It was to be determined at which biaxial strain in the (001) plane the maximum zone-centre phonon frequency without LO shift of GaInAsP (Pmm2) comes to 325.4 cm⁻¹ within 0.8 cm⁻¹. Calculations were performed with MACE at the MACE-MPA-0+D3(BJ) level. Calculations can be performed only at the following settings: -1.5, -0.75, 0, +0.75 and +1.5 %.

At 0 %, a value of 321.6 cm⁻¹ was obtained in the first run.
The first value lies below the target. To establish which way to proceed, a second run was carried out at +1.5 %. The result was 314.0 cm⁻¹.
A straight line through the last two runs reaches the target at about -0.75 %. The nearest available setting, -0.75 %, was used next and gave 325.7 cm⁻¹.
The target of 325.4 cm⁻¹ is thus met within the tolerance, and the search is ended after three runs.

In the table below, each run described above is given in the order of execution.

| strain (%) | max. phonon at Γ, no LO shift (cm⁻¹) |
|---|---|
| 0 | 321.6 |
| 1.5 | 314.0 |
| -0.75 | 325.7 |